## Finding the strain along [110] under uniaxial stress that gives N (Pa-3) a wanted minimum direct gap

Question: at what strain along [110] under uniaxial stress is the minimum direct gap of N (Pa-3) equal to 8.483 eV, within 0.003 eV? Method: TASK calculations with VASP. The crystal structures were relaxed beforehand with another method, rev-vdW-DF2. Only the settings -3.6, -2.4, -1.2 and 0 % are available for runs.

The search begins at 0 %, which gives 8.594 eV. The first result, taken at an end of the range, was too high. That leaves settings on one side only, so we go on with -1.2 %, which yields 8.552 eV. From the last two runs, a linear estimate puts the target at about -3.2 %. At -3.6 %, the nearest available setting, the result is 8.474 eV. The results at -3.6 % and -1.2 % bracket the target. A run at -2.4 %, between the two, gives 8.482 eV. This meets the target within the tolerance, and the search ends. For exactly 8.483 eV, interpolation between the runs gives about -2.38 %.